The formation energy of 11 crystals that contain gallium is not yet known. One with −2.528 eV/atom, within 0.100 eV/atom, is wanted. They are calculated one at a time with PBEsol in VASP 6.6.1. Earlier calculations provide the volume per atom of every candidate. The table shows them.

```
candidate	volume per atom (Å³)
TaGaNi2 (Heusler)	12.88
MgGa2O4 (I4/mmm)	10.56
TaGaP (P-62m)	15.40
Ga5SbAs2P4 (Cm)	21.95
AlGaInSb2As (C2)	28.55
Li2AlGaO4 (Pc)	10.45
ScGaBi2O6 (R-3)	12.67
Sr2TaGaO6 (I4/m)	12.22
AlGaO3 (R-3)	9.14
AlGa2P3 (P3m1)	20.23
GaIn3Bi2Sb2 (Cm)	34.62
```

Among crystals that contain gallium, those with a larger volume per atom mostly have a higher formation energy. Earlier results show this. The search uses it.

GaIn3Bi2Sb2 goes first and gives −0.003 eV/atom. The result is above the target, so a crystal with a smaller volume per atom comes next. This is TaGaP, with 15.40 Å³. Its result is −0.251 eV/atom. Since this exceeds the target, the search moves to a smaller volume per atom. AlGaO3 has 9.14 Å³ and gives −2.550 eV/atom. This crystal is the one sought. No further candidates need checking.